Selection of crystals with the antifluorite structure by mean nearest-neighbour distance

Starting from 11 crystals with the antifluorite structure, candidates were calculated one by one with PBE+D3(BJ) in GPAW 26.7.0 to find one with a mean nearest-neighbour distance of 1.991 Å, within 0.030 Å.

The following table lists the mean atomic mass of each candidate, which was known before any calculation.

| candidate | mean atomic mass (u) |
|---|---|
| Cd2C | 78.94 |
| Mg2Pb | 85.27 |
| Al2Cu | 39.17 |
| Li2O | 9.96 |
| Li2Se | 30.95 |
| Zn2C | 47.59 |
| Mg2C | 20.21 |
| Na2S | 26.01 |
| Al2Au | 83.64 |
| Na2O | 20.66 |
| Be2C | 10.01 |

For crystals with the antifluorite structure, earlier results indicated that the mean nearest-neighbour distance is mostly larger where the mean atomic mass is higher. This was used to pick candidates.

The search began with Mg2C, whose mean nearest-neighbour distance came out as 2.331 Å. Being too high, this pointed to a crystal with a lower mean atomic mass. The choice was Li2O, with 9.96 u, and it gave 1.984 Å. This was the crystal that had been looked for, and the search ended after two runs.